Searching crystals that contain molybdenum for a chosen band gap

In this example we search among 12 crystals that contain molybdenum. The goal is a band gap of 0.91 eV, within 0.02 eV. We run HSE06@PBE calculations in GPAW, one candidate after another. Before these calculations, the structures were relaxed. The method used for that step was r2SCAN+D3(BJ).

Each candidate has a known mean atomic mass. The following table lists them.

```
candidate          mean atomic mass (u)
MoTeSe (C2/m)                     100.8
WMoSe2S2 (P-3m1)                   83.6
Mo4Te6SeS (Pm)                    105.0
W3MoSeS7 (Pm)                      79.2
WMo3Se2S6 (Pmm2)                   68.5
Mo2Se3S (P-3m1)                    76.8
WMoS6 (P4cc)                       59.0
W3MoTe2Se2S4 (Pm)                  99.1
WMo3S8 (Cm)                        60.7
Mo4Se5S3 (Cm)                      72.9
Mo4Se3S5 (Cm)                      65.1
W2MoS6 (Cm)                        72.9
```

For crystals that contain molybdenum, a higher mean atomic mass mostly goes with a smaller band gap. Earlier results show this. It helps us pick the next candidate.

The search starts at W3MoTe2Se2S4. There the band gap is 1.13 eV. The target is lower than this. We move to a crystal with a higher mean atomic mass. That is Mo4Te6SeS, at 105.0 u. The result is 0.91 eV. This crystal is the one we wanted. The search ends after two runs.